The question was which of 15 crystals that contain aluminium has an effective hole mass of 1.1 mₑ, to within 0.1 mₑ. I calculated the effective hole mass for one candidate at a time with SCAN in VASP. I should mention that the crystal structures were relaxed beforehand with PBEsol, not with the method used here.

For each candidate, the band gap is known from earlier work, and I've listed it below.

```
candidate	band gap (eV)
Al2Ga5As6P (R3m)	1.09
InAlN2 (Pmn2_1)	1.45
YAlO3 (cubic perovskite)	3.41
Zn3AlGaN4 (Cc)	1.10
AlGaInAs3 (Pmm2)	0.72
Al6PN5 (Cm)	1.13
Al3GaSb2As2 (Cmm2)	0.62
ScAlO3 (R-3)	5.12
AlGa9In2N12 (P31m)	1.81
AlBN2 (Pmc2_1)	4.56
Al5Sb2As2P (Cm)	1.07
Al4InSb5 (Cm)	1.24
Al2GaInN4 (P-42m)	2.34
AlBiO3 (R3c)	3.17
Al5Sb4P (Imm2)	0.94
```

Within crystals that contain aluminium, earlier results point to a larger effective hole mass for those with a larger band gap in most cases, so I used that as a guide.

1. The first candidate was Al6PN5, with an effective hole mass of 0.4 mₑ.
2. Since the result is below the target, I picked YAlO3, whose band gap is larger, at 3.41 eV. It came out at 0.8 mₑ.
3. A linear estimate based on the last two runs points to a band gap of about 5.12 eV, so I took ScAlO3, whose band gap of 5.12 eV is the nearest remaining. It gave 1.1 mₑ.

This crystal fits the target, so no further candidates needed checking.